At which strain along [100] under uniaxial stress does the transverse strain of ZrHfTi2O8 (Cmm2) reach -0.066 %, within 0.010 %? We answer this with PET-MAD-S 1.6 calculations in UPET. The accessible settings are restricted to -1, -0.5, +0.5 and +1 %.

We begin at +1 % and obtain -0.120 %. The value is too low. Since a crystal that is stretched in one direction usually shrinks across it, the next setting is +0.5 %, which gives -0.062 %. With this result within tolerance, the search for -0.066 % ends.